# Dependence of the band gap of MoS2 (P6_3/mmc) on biaxial strain in the (0001) plane

The biaxial strain in the (0001) plane at which MoS2 (P6_3/mmc) attains a band gap of 0.86 eV, within 0.01 eV, is sought through calculations with r2SCAN in Quantum ESPRESSO 7.5. Structures had previously been relaxed with PBE+D3(BJ). The runs are restricted to 0, +1.2, +2.4 and +3.6 %.

Run one, at +2.4 %, gives 0.66 eV. The value is too low, and one run does not show which way to go, so 0 % is tried next: 0.89 eV.

As 0 % and +2.4 % bracket the target, the intermediate setting +1.2 % is chosen, with 0.86 eV. This meets the target within the tolerance and concludes the search.